Objective: identify which of 12 crystals of space group C2 that contain oxygen has a bulk modulus of 152.96 GPa, within 7.00 GPa. The bulk modulus is calculated with r2SCAN in the unnamed code, one candidate at a time.

Known formation energies of the candidates, from earlier calculations, are as follows.

```
candidate  formation energy (eV/atom)
Si2GeSnO8                      -2.289
Sn3CO8                         -1.504
ScInSi2O7                      -2.976
LuYTa2O8                       -3.543
Sn2CO6                         -1.337
ScAlSi2O7                      -3.269
ScGaSi2O7                      -2.987
Si3CO8                         -2.456
Ge2CO6                         -1.488
Si3SnO8                        -2.612
Ge2SnO6                        -1.665
LaYTa2O8                       -3.527
```

For crystals of space group C2 that contain oxygen, earlier results show that those with a higher formation energy mostly have a lower bulk modulus. The next candidate is chosen on this basis.

Starting with Si2GeSnO8, the calculated bulk modulus is 15.76 GPa.

To raise the value, a crystal with a lower formation energy is taken: LaYTa2O8, at -3.527 eV/atom. Its result is 150.25 GPa.

The target of 152.96 GPa is met by this crystal, and the search stops here.